## Crystals that contain gallium: selection of a crystal with a given longitudinal speed of sound

For 13 crystals that contain gallium, the task is to find one whose longitudinal speed of sound equals 6.574 km/s within 0.100 km/s, by calculating the longitudinal speed of sound of single candidates in the unnamed plane-wave code with PBEsol. The candidates and their previously known mean atomic masses are as follows.

| candidate | structure | mean atomic mass (u) |
|---|---|---|
| GaInAsP | Pm | 73 |
| AlGa5As3PN2 | Pm | 55 |
| Al2GaB3P6 | P3m1 | 28 |
| LuGaO3 | R-3 | 59 |
| Al2Ga3BN6 | P3m1 | 30 |
| Ga3InSb2P2 | Cm | 79 |
| AlGaCu2O4 | R-3m | 36 |
| AlGaCu2Te4 | I-4 | 92 |
| ScGaIn2O6 | R3 | 44 |
| GaIn2P3 | P3m1 | 65 |
| Zn2GaIn3O8 | R-3m | 48 |
| Y2GaInO6 | P-6m2 | 46 |
| AlGaCO | P3m1 | 31 |

Among crystals that contain gallium, a higher mean atomic mass has mostly been found together with a lower longitudinal speed of sound in earlier results, and the search is guided accordingly.

1. The search begins with Al2Ga3BN6, giving 8.805 km/s.
2. Since the value was above the target, GaIn2P3 was tried next, with a higher mean atomic mass of 65 u. The result was 5.101 km/s.
3. A linear estimate from the last two points places the target near a mean atomic mass of 51 u. The closest remaining candidate is Zn2GaIn3O8, at 48 u, which yielded 6.041 km/s.
4. A straight line through the last two results put the target at a mean atomic mass of about 38 u. Of the remaining candidates, AlGaCu2O4 came nearest (36 u) and gave 6.861 km/s.
5. Joining the last two results by a straight line, the target corresponds to a mean atomic mass of approximately 40 u. The calculation for ScGaIn2O6, the nearest remaining candidate at 44 u, gave 6.644 km/s.

With this result inside the tolerance, the search among the crystals was concluded after five runs.